Using PBE in CP2K 2026.2, we calculate the electron affinity of 8 films with (010) faces one at a time until one reaches 4.218 eV, within 0.200 eV. All structures here are relaxed beforehand with PBEsol.

The next table collects the band gap for each candidate, as found in earlier calculations.

| candidate | crystal structure | film | band gap (eV) |
|---|---|---|---|
| BaSrI2F2(010) | P2_1/m | 4.6 Å | 4.46 |
| BaSr4O5(010) | Immm | 7.8 Å | 2.18 |
| SiGe5(010) | Imm2 | 6.0 Å, H-capped | 1.33 |
| SnSiO4(010) | Cmmm | 6.4 Å | 1.71 |
| AlGaIn3As5(010) | Cm | 4.2 Å | 1.64 |
| La2MgTiO6(010) | P2_1/c | 11.1 Å | 2.99 |
| GeSnO4(010) | Cmmm | 9.8 Å | 0.85 |
| SiGe(010) | Ama2 | 11.1 Å, H-capped | 1.15 |

The choice follows a trend seen in earlier results for films with (010) faces. Those with a larger band gap mostly have a smaller electron affinity. The first candidate is AlGaIn3As5(010). It gives 3.593 eV. The value is too low. Next comes SiGe(010), whose band gap of 1.15 eV is smaller, and it gives 3.683 eV. Too low. A smaller band gap should help, so we try GeSnO4(010) (0.85 eV) and get 6.501 eV. After three runs, we stop the search. The rule and the results point to a band gap between 0.85 eV and 1.15 eV, and no candidate we have not yet tried lies in that window. SiGe(010) comes closest, with 3.683 eV.